Which of 9 crystals that contain gallium has a mean nearest-neighbour distance of 1.99 Å, within 0.02 Å? Candidates are calculated one by one with LDA in GPAW. Known in advance, the mean atomic mass of each candidate is listed below:

| candidate | mean atomic mass (u) |
|---|---|
| GaCo3N (Pm-3m) | 52 |
| Ga4Te2SeS (P3m1) | 81 |
| Al3Ga2SbAs2P2 (Cm) | 55 |
| AlGa3AsP3 (Amm2) | 50 |
| GaBi (NiAs type) | 139 |
| Nb6AlGa (Pm-3) | 82 |
| Ga3AlAs4 (P3m1) | 67 |
| GaNi3 (Fm-3m) | 61 |
| ScGaO3 (R3m) | 33 |

In earlier results on crystals that contain gallium, mean atomic masses and mean nearest-neighbour distances mostly rise together: a higher mean atomic mass, a larger mean nearest-neighbour distance. That guides the choice. First up: Nb6AlGa. Result: 2.59 Å. The last result is above the target, so the search moves to a lower mean atomic mass. AlGa3AsP3, with 50 u, gives 2.36 Å. Too high. A crystal with a lower mean atomic mass comes next: ScGaO3, at 33 u. It gives 2.00 Å. With this result, the crystal sought is identified.